This section describes a search among 11 crystals that contain sodium for a band gap of 2.79 eV, allowing 0.20 eV. Candidates are calculated one at a time with LDA in VASP. These calculations start from structures relaxed with PBEsol, not with the method used for the properties themselves. The table below gives the mean atomic mass of each candidate, which is known beforehand.

| candidate | structure | mean atomic mass (u) |
|---|---|---|
| NaLiTe | P4/nmm | 52.51 |
| NaSr2OsS6 | Fm-3m | 58.08 |
| Na2Zn2TeC | Pmm2 | 52.73 |
| KNaMn2Fe2As4 | Cmm2 | 58.33 |
| NaInSe2 | R-3m | 73.94 |
| NaPd3 | I4/mmm | 85.56 |
| NaICl2O2 | Cmcm | 42.13 |
| NaAsF6 | Fm-3m | 26.49 |
| Na3AlSeC | Ima2 | 31.16 |
| Na3In | I4/mmm | 45.95 |
| NaLaO2 | R-3m | 48.47 |

The search is guided by a trend seen in earlier results for crystals that contain sodium, namely that those with a higher mean atomic mass mostly have a smaller band gap.

Starting with Na2Zn2TeC, we obtain a band gap of 0.22 eV. We are below the target, so a crystal with a lower mean atomic mass comes next. For NaAsF6, with 26.49 u, the value is 4.94 eV. If the value changed linearly with the mean atomic mass, the target would lie at about 38.44 u. Of the candidates still open, NaICl2O2 (42.13 u) is the closest, and it gives 2.81 eV. This value lies within the tolerance of the target, so this crystal is the one we were looking for.